For SrCu2O3 (Cmmm), the biaxial strain in the (010) plane is sought at which the volume per atom equals 12.731 Å³ within a tolerance of 0.030 Å³. The calculations are done with PET-MAD-S 1.6 in UPET. Only the settings -3.6, -2.4, -1.2 and 0 % are available for the runs.

The initial calculation at 0 % yields 13.181 Å³.

The result so far is too high, and since stretching a crystal usually gives it more volume, the setting -2.4 % is the appropriate next step. It gives 12.743 Å³. This result is acceptable within the tolerance, which ends the search.